We look for the biaxial strain in the (001) plane that gives Ti3MoSi8 (C222) an in-plane stress of 3.45 GPa, within 0.40 GPa, using PBEsol calculations in VASP. Keep in mind that calculations are possible at -1, -0.5, +0.5 and +1 % only.

At -0.5 %, the first run gives -1.87 GPa. So far the result is too low, and it is known that more stretching needs more tensile stress. The search therefore continues with +0.5 % and obtains 1.79 GPa. A straight line through the last two runs reaches the target at about +0.95 %. The nearest available setting is +1 %, which gives 3.51 GPa. This result lies within the tolerance, and the search ends here.

To summarise, the next table shows all of these runs in the order they were performed.

\begin{tabular}{lr}
\hline
strain (\%) & in-plane stress (GPa) \\
\hline
-0.5 & -1.87 \\
0.5 & 1.79 \\
1 & 3.51 \\
\hline
\end{tabular}